# A search for a set change in volume per atom across point defects in crystals that contain selenium

Among 10 point defects in crystals that contain selenium, we look for one whose change in volume per atom equals 3.908 % within 0.200 %. VASP calculates the change in volume per atom at the r2SCAN+rVV10 level for one candidate at a time.

The following table gives the distance to the site's neighbours of the candidates, taken from earlier calculations.

```
candidate	crystal structure	defect	mean distance to neighbours (Å)
WSe2	P6_3/mmc	Co-doped, cell of 24 atoms	2.4754
TaWSe4	P-6m2	25% As, +0.5% biaxial strain in the (0001) plane	2.5105
Pb2Se2C	I-4m2	As-doped, cell of 25 atoms	2.7813
InSe	R3m	Re-doped, cell of 28 atoms	2.4579
TaWMo2Se8	P-6m2	Bi-doped, cell of 36 atoms	2.8264
Mo2TeSe2S	P3m1	25% Cl	2.5929
W2Mo2Se7S	P3m1	Fe-doped, cell of 36 atoms	2.5139
NbMoSe2S2	P-6m2	Cr-doped, cell of 24 atoms	2.4563
Sn3SeS5	P3m1	20% Sb	3.0355
Ge4Se3S	Pm	16.7% Bi	2.8722
```

Earlier results show a trend within point defects in crystals that contain selenium. A larger distance to the site's neighbours mostly comes with a larger change in volume per atom, which points to the next candidate.

The first candidate is Cr-doped NbMoSe2S2, with a change in volume per atom of −0.913 %.

That is too low, so the next candidate has a larger distance to the site's neighbours: As-doped Pb2Se2C, at 2.7813 Å. It gives 3.811 %.

This crystal fits the target of 3.908 %, and the search stops here.